# Tuning the lattice parameter a of SnO2 (rutile) by pressure

Target: lattice parameter a of SnO2 (rutile) equal to 4.7319 Å, within 0.0040 Å. The pressure needed is found from rigid-ion Morse calculations in LAMMPS. Calculations can be carried out at 0, 4, 8 and 12 GPa and at no other settings.

The first run is made at 0 GPa. Result: 4.7602 Å. Result so far: too high. It is known that pressure usually shortens the lattice parameters. Accordingly, 8 GPa was run next and gave 4.7017 Å. The last two runs, joined by a straight line, put the target near 3.9 GPa. At 4 GPa, the nearest available setting, 4.7299 Å is obtained. The value is within the tolerance, and the search was stopped here, after three runs.